Which of 13 crystals that contain tantalum reaches a formation energy of -0.8104 eV/atom, within 0.1000 eV/atom, is settled by calculation. With r2SCAN in VASP 6.6.1, the candidates are treated one at a time. The following table gives, for each candidate, the mean nearest-neighbour distance obtained in earlier calculations.

| candidate | structure | mean nearest-neighbour distance (Å) |
|---|---|---|
| YTaSiGeO8 | I-4m2 | 1.77 |
| TaNbSiC | R3m | 2.32 |
| TaPbO3 | cubic perovskite | 2.19 |
| HfTaC | P3m1 | 2.22 |
| Ta3Nb3Al2 | Pmm2 | 2.63 |
| K2TaAgS4 | Fddd | 2.59 |
| Sr2TiTaO6 | P4/mmm | 2.13 |
| TaW2 | Fmmm | 2.74 |
| HfTiTaRuO8 | P-1 | 1.98 |
| TaNbMo2As8 | P1 | 2.59 |
| Ta4WMo3N8 | C2/m | 2.19 |
| Ta5NbC3 | P31m | 2.19 |
| Ta4SnPbC4 | P3m1 | 2.17 |

In earlier results for crystals that contain tantalum, the crystals whose mean nearest-neighbour distance is larger mostly have a formation energy that is higher. This trend guides the choice. The search starts with TaNbSiC. Its formation energy is -0.4245 eV/atom. Too high. Following the rule of thumb, we choose HfTaC, whose mean nearest-neighbour distance of 2.22 Å is smaller, and find -0.7252 eV/atom. The calculation for HfTaC gives -0.7252 eV/atom, which meets the target. In all, two runs were needed.